Find the share of Mg replaced by Zn for which the density of MgO (rock salt) equals 4.3 g/cm³, within 0.2 g/cm³. The calculations use PBEsol and run in VASP. The runs can be done at 0, 25, 50, 75 and 100 %. No other settings are possible.

The first run is at 75 %. It gives 6.1 g/cm³. We are too high, but one run cannot show the way. The next run is at 25 %. It gives 4.4 g/cm³. This meets the target of 4.3 g/cm³ within the tolerance. The search took two runs.